**Selection of films that contain caesium with a given ionisation energy**

Among 8 films that contain caesium, a crystal with an ionisation energy within 0.20 eV of 7.77 eV is sought. Each candidate is calculated in turn with HSE06@PBE, using GPAW. Before these calculations, all structures had been relaxed with PBEsol. The table below lists the band gap of each candidate from earlier calculations.

| candidate | crystal structure | film | band gap (eV) |
|---|---|---|---|
| CsLuS2(11-20) | P6_3/mmc | 5.9 Å | 2.937 |
| Cs5RbCl6(10-10) | P-3m1 | 12.6 Å | 4.469 |
| CsSrCl3(110) | Cmcm | 4.1 Å | 5.462 |
| CsInSe3(010) | P2_1/c | 11.8 Å | 2.561 |
| Cs2SnF6(11-20) | P-3m1 | 9.4 Å | 7.546 |
| CsHgSe(001) | – | 7 Å, Cs at the surface | 1.588 |
| CsHF2(100) | I4/mcm | 6.1 Å | 8.387 |
| Cs2ZrI6(111) | Fm-3m | 20.0 Å | 3.010 |

Among films that contain caesium, a larger band gap has mostly gone with a higher ionisation energy in earlier results, and the search uses this as a guide. A first calculation for CsLuS2(11-20) gives 4.50 eV. Being below the target, this calls for a larger band gap. CsSrCl3(110), at 5.462 eV, gives 7.44 eV. Below the target, the search moves to a larger band gap and takes Cs2SnF6(11-20) (7.546 eV). This gives 9.90 eV. For the target of 7.77 eV, the computed values and the search rule place the required band gap between 5.462 eV and 7.546 eV. No remaining candidate has band gap in this range, so the search was stopped after three runs. The nearest value obtained was 7.44 eV, for CsSrCl3(110).